One candidate at a time, calculations with evGW0@PBEsol in VASP 6.6.1 determine the minimum direct gap until one of 8 crystals that contain oxygen gives 4.99 eV within 0.10 eV. The geometries rest on a prior relaxation with PBEsol, a different method from the one used for the values.

Each candidate comes with a known mean atomic mass, given below.

```
candidate   structure  mean atomic mass (u)
ZrWMoO8            Cm                    45
Li3AlGa2O6      P-31m                    24
CaMg2Hg3O6       C2/m                    66
Mg2CdHg3O6       C2/m                    72
Mg2ZnHg3O6       C2/m                    68
AlGa2Ag3O6       C2/m                    49
BaMg2Hg3O6       C2/m                    74
AlGa2Au3O6       C2/m                    71
```

The search relies on a trend from earlier results for crystals that contain oxygen: where the mean atomic mass is higher, the minimum direct gap is mostly smaller.

1. Li3AlGa2O6 comes first and gives 7.32 eV.
2. Too high. A candidate with a higher mean atomic mass follows, namely AlGa2Ag3O6 at 49 u, and yields 2.42 eV.
3. The value is too low, so ZrWMoO8, with a lower mean atomic mass of 45 u, comes next and gives 5.00 eV.

This crystal is the one the search looks for, so the search stops here.